Calculations with PET-OMAD-S in UPET were used to find the pressure at which the maximum zone-centre phonon frequency without LO shift of AlCuO2 (R-3m) came to 746.9 cm⁻¹, to within 2.0 cm⁻¹. Runs were available for 0, 2, 4, 6 and 8 GPa, and only for these.

At 2 GPa, the starting point, the result was 756.1 cm⁻¹.
The value was above the target. With one run only the direction was unknown, so 0 GPa was tried next, giving 746.8 cm⁻¹.
At 0 GPa the value was 746.8 cm⁻¹, close enough to 746.9 cm⁻¹ to end the search.
Interpolation between the runs put exactly 746.9 cm⁻¹ at about 0.02 GPa.